**Screening of sheets that contain tungsten for a target band gap**

rev-vdW-DF2 calculations in Quantum ESPRESSO 7.5 are used to identify, among 10 sheets that contain tungsten, a crystal whose band gap equals 1.06 eV within 0.08 eV. One candidate is calculated at a time.

Below, the candidates are given with the mean nearest-neighbour distance known from earlier calculations.

| candidate | form | mean nearest-neighbour distance (Å) |
|---|---|---|
| Zr2TiWSe8 | single layer | 2.592 |
| WMoTeS3 | single layer | 2.463 |
| WCl2O2 | 2 layers | 1.987 |
| NbWS4 | 2 layers | 2.428 |
| WMoSe4 | single layer | 2.538 |
| WMoS4 | single layer | 2.411 |
| WO2F2 | 2 layers | 1.818 |
| WSeS | single layer | 2.462 |
| WTeS | single layer | 2.536 |
| WTe2 | turned 180°, Te over Te | 2.741 |

The choice of candidates is guided by earlier results for sheets that contain tungsten, in which those with a larger mean nearest-neighbour distance mostly show a smaller band gap.

A value of 1.73 eV is obtained for WSeS, the first candidate. A larger mean nearest-neighbour distance is sought next because the value is too high, and WTe2, with a mean nearest-neighbour distance of 2.741 Å, gives 1.10 eV. The target of 1.06 eV is thus met by this crystal, and no further candidates were examined.